At which pressure does the mean nearest-neighbour distance of CoPtW2 (Pmm2) come to 2.673 Å, within 0.001 Å? This is answered with r2SCAN in GPAW. Runs are available only at 0, 2, 4 and 8 GPa.

Starting at 0 GPa, the value is 2.684 Å. So far the value is too high. It is known that pressure usually brings the atoms closer together. The search therefore moves to 2 GPa, which gives 2.678 Å. A linear estimate from the last two runs puts the target near 3.7 GPa. The closest available setting is 4 GPa, which gives 2.673 Å. This lies close enough to the target of 2.673 Å. The search stops after three runs.

All runs described above are collected in the following table. They appear in the order of calculation.

\begin{tabular}{lr}
\hline
pressure (GPa) & mean nearest-neighbour distance (Å) \\
\hline
0 & 2.684 \\
2 & 2.678 \\
4 & 2.673 \\
\hline
\end{tabular}